The aim is to find the biaxial strain in the (0001) plane that brings the volume per atom of Zn3Hg3SeS5 (P3m1) to 22.327 Å³, within 0.050 Å³. This is done by a sequence of calculations with Stillinger-Weber in LAMMPS. The settings open to calculation are restricted to -2, -1, 0, +1 and +2 %.

The search is begun at 0 %, where 22.783 Å³ is obtained. Because the current result is too high and stretching a crystal usually gives it more volume, the search proceeds to -2 %. The value found there is 22.297 Å³. At -2 %, a value of 22.297 Å³ is obtained, which meets the target. In all, two runs were required. If the runs are interpolated, exactly 22.327 Å³ corresponds to about -1.88 %.